Using MACE-MPA-0 in MACE, we calculate the transverse speed of sound of 12 crystals that contain aluminium one by one until one reaches 2.85 km/s within 0.07 km/s.

Earlier calculations have already provided the mean nearest-neighbour distance of every candidate:

| candidate | structure | mean nearest-neighbour distance (Å) |
|---|---|---|
| VAlCo2 | Heusler | 2.49 |
| Sc2Al3In3O12 | R3 | 1.97 |
| AlGa4As4P | I-4m2 | 2.45 |
| La2AlRuO6 | Fm-3m | 2.07 |
| Li3Al2GaO6 | Cm | 1.80 |
| Sc2AlGa3N6 | P31m | 1.96 |
| La2Al4Ag3Au3 | Amm2 | 2.79 |
| AlCoCuRu | F-43m | 2.54 |
| YAl5N6 | C2/m | 2.05 |
| AlGaIn2Sb4 | P-4m2 | 2.74 |
| TaAlCo | Cmmm | 2.66 |
| AlIn6As7 | Cm | 2.62 |

Earlier results for crystals that contain aluminium show that those with a larger mean nearest-neighbour distance mostly have a lower transverse speed of sound. This guides the choice. Starting with Li3Al2GaO6, we obtain a transverse speed of sound of 3.75 km/s. Since the value is too high, we pick La2AlRuO6, whose mean nearest-neighbour distance is larger at 2.07 Å. The result is 2.93 km/s. Too high. We move to a larger mean nearest-neighbour distance and take AlGa4As4P (2.45 Å), which gives 2.84 km/s. This crystal fits the target within tolerance, so the search stops here.